At what biaxial strain in the (110) plane does the volume per atom of CsO2 (I4/mmm) come to 23.0 Å³, within 0.1 Å³? Calculations with PBEsol in the unnamed plane-wave code answer this. The available settings are limited to 0, +1, +2 and +3 %.

The first calculation is done at +1 %. It comes out at 22.6 Å³.

Our current value is too low, and stretching a crystal usually gives it more volume. The search therefore moves to +2 %, which gives 23.0 Å³. This is close enough to the target, and no further runs are needed.